Which of 10 films that contain silicon has an electron affinity of 3.3 eV, within 0.1 eV? The electron affinity is calculated with PBE in GPAW 26.7.0, one candidate at a time. From earlier calculations, the candidates have the following values of band gap.

<table>
<tr><th>candidate</th><th>crystal structure</th><th>film</th><th>band gap (eV)</th></tr>
<tr><td>PtSiS(001)</td><td>P2_13</td><td>5.8 Å</td><td>0.9</td></tr>
<tr><td>SiGe2Sn(110)</td><td>I-42d</td><td>6.3 Å, H-capped</td><td>1.2</td></tr>
<tr><td>Y2Si2O7(110)</td><td>C2/m</td><td>10.8 Å</td><td>4.2</td></tr>
<tr><td>MgSiAs2(110)</td><td>I-42d</td><td>4.2 Å</td><td>1.1</td></tr>
<tr><td>Ti2SiTe6(010)</td><td>C2/m</td><td>7.3 Å</td><td>0.4</td></tr>
<tr><td>Si2Ge3Sn(010)</td><td>Imm2</td><td>6.1 Å, H-capped</td><td>0.9</td></tr>
<tr><td>Si3Ge2Sn(100)</td><td>Imm2</td><td>6.1 Å, H-capped</td><td>1.1</td></tr>
<tr><td>Si3GeC2(110)</td><td>C222_1</td><td>9.1 Å</td><td>0.5</td></tr>
<tr><td>Si2Ge(010)</td><td>Imm2</td><td>5.9 Å, H-capped</td><td>1.5</td></tr>
<tr><td>NaLiSiH6(110)</td><td>F-43m</td><td>10.0 Å</td><td>1.8</td></tr>
</table>

The choice is guided by earlier results for films that contain silicon: in these, a larger band gap mostly accompanies a smaller electron affinity. Starting with PtSiS(001), the result is 4.6 eV. This is too high, so a crystal with a larger band gap is taken next: NaLiSiH6(110), whose band gap is 1.8 eV. It gives 3.0 eV. A straight line through the last two results puts the target at a band gap of about 1.6 eV. Of the candidates left, Si2Ge(010) comes nearest (1.5 eV), and it gives 3.4 eV. The crystal therefore meets the requirement, and the search stops after three runs.